# Adjustment of shear strain between [1-100] and [0001] to reach the required minimum direct gap of AlSb (wurtzite)

For AlSb (wurtzite), the shear strain between [1-100] and [0001] was sought at which the minimum direct gap equalled 1.89 eV to within 0.01 eV. All runs used GLLB-SC in GPAW. The structures were not relaxed in these runs. They had been relaxed earlier with PBEsol. The available runs covered 0, +1.5, +3 and +4.5 %, and nothing in between or beyond.

A first calculation at 0 % returned 1.91 eV.

Since the first run was already at the limit of the range and gave too high a value, the remaining settings all lay in one direction. +1.5 % was selected next. Result: 1.89 eV.

The tolerance was met, and the search ended here.